We have 16 crystals of space group P-31m and want one whose mean nearest-neighbour distance is 2.86 Å, give or take 0.04 Å. We calculate the mean nearest-neighbour distance for one candidate after another with PBEsol in VASP.

The table gives the mean atomic mass of each candidate, which we know from the start:

| candidate | mean atomic mass (u) |
|---|---|
| Zr10AlGaPb6 | 125.1 |
| ScAl5Ag6O12 | 42.5 |
| CrP2O6 | 23.3 |
| Ta2C | 124.6 |
| Zr10AlGaSb6 | 96.6 |
| LiInPb2O6 | 63.2 |
| Al2MoO6 | 27.3 |
| Li2MnF6 | 20.3 |
| CuAuSn2 | 124.5 |
| Mo2N | 68.6 |
| CaSb2O6 | 42.2 |
| PtAs2O6 | 49.0 |
| ScGaCu2O4 | 38.2 |
| LaCrTeO6 | 46.1 |
| V6CN2 | 38.4 |
| CaW2O6 | 56.0 |

Among crystals of space group P-31m, a higher mean atomic mass mostly goes with a larger mean nearest-neighbour distance, judging by earlier results. That guides our choice here. We begin with ScGaCu2O4 and get 1.88 Å. That is too low, so we pick a crystal with a higher mean atomic mass: Zr10AlGaPb6, at 125.1 u, which gives 2.87 Å. This crystal fits 2.86 Å, and the search ends here after two runs.